The question here is at which biaxial strain in the (001) plane the in-plane stress of AlP (zinc blende) reaches -1.049 GPa, within 0.200 GPa. I answered it with PBEsol+D3(BJ) calculations in VASP. I should say that runs are possible at -1.6, -0.8, +0.8 and +1.6 % and at nothing in between.

Starting at +1.6 %, the result was 1.910 GPa. The value so far is too high. Since more stretching needs more tensile stress, the next setting belongs on the side that corrects this, so I tried -0.8 %, which gives -1.036 GPa. That meets the target within the tolerance, so there was no need to go further. In all, the search used two runs.